Locating the pressure that sets the density of Al4InSb5 (R3m)

We sought the pressure at which the density of Al4InSb5 (R3m) reaches 4.59 g/cm³, within 0.01 g/cm³, using r2SCAN calculations in VASP 6.6.1. The accessible settings are restricted to 0, 1, 2 and 3 GPa.

The starting point was 3 GPa, which gave 4.74 g/cm³. So far the result is too high. It is known that pressure raises the density. The search therefore moves to 1 GPa. There the value is 4.59 g/cm³. This meets the tolerance. In total, the search required two runs.